Target: a strain normal to the plane of −0.55 % for Al2Ga2As3P (P-4m2), within 0.10 %. The setting varied is biaxial strain in the (001) plane, and each run is carried out with GFN1-xTB in tblite. No intermediate settings are available, as runs are limited to -1, -0.5, +0.5 and +1 %.

We start at −1 %, which gives 1.06 %. Because a crystal that is stretched in a plane usually gets thinner across it and the current value is too high, the workflow selects −0.5 % as the next setting. It returns 0.53 %. A straight line through the last two runs reaches the target at about +0.52 %. The nearest available setting is +0.5 %, which gives −0.56 %. This lies within the tolerance, so the search ends.